The aim here is to find, among 13 crystals that contain lead, one with an effective electron mass of 0.453 mₑ to within 0.020 mₑ. Each candidate gets its own PBEsol calculation in GPAW, one after the other. From previous calculations we know the band gap for every candidate. Here they are:

| candidate | band gap (eV) |
|---|---|
| TaPb2BiO6 (C2/m) | 1.6 |
| Cs2SnPbBrCl5 (P4/mmm) | 0.8 |
| ZrSnPb2O6 (I4mm) | 2.3 |
| TiSn2Pb3O9 (Pm) | 1.7 |
| CsPbBr3 (Pnma) | 2.7 |
| SnPb3F12 (P4/mmm) | 1.7 |
| Ba2WPbO6 (I4/m) | 1.9 |
| Cs4Pb4BrCl11 (Pm) | 3.1 |
| MgPbTeSe (R3m) | 0.4 |
| BaSn2PbO6 (Pmm2) | 1.0 |
| HfSi2PbO8 (P3) | 1.9 |
| Sc2SnPbO6 (R3) | 2.2 |
| SiGePbN4 (I2_12_12_1) | 0.6 |

In earlier results for crystals that contain lead, those with a larger band gap have tended to show a larger effective electron mass, and we use that to choose the next candidate.

The first candidate is CsPbBr3, and it gives 0.654 mₑ. To bring the value down to the target, we chose a crystal with a smaller band gap, namely Sc2SnPbO6 at 2.2 eV. The result is 0.754 mₑ. Contrary to the rule of thumb, Sc2SnPbO6 took us further from the target. Clearly the band gap doesn't decide everything, and the search goes on. To bring the value down to the target, we chose a crystal with a smaller band gap, namely TaPb2BiO6 at 1.6 eV. The result is 0.428 mₑ. To bring the value up to the target, we chose a crystal with a larger band gap, namely TiSn2Pb3O9 at 1.7 eV. The result is 0.445 mₑ. With that, we have found the crystal we wanted, and no further candidates need checking.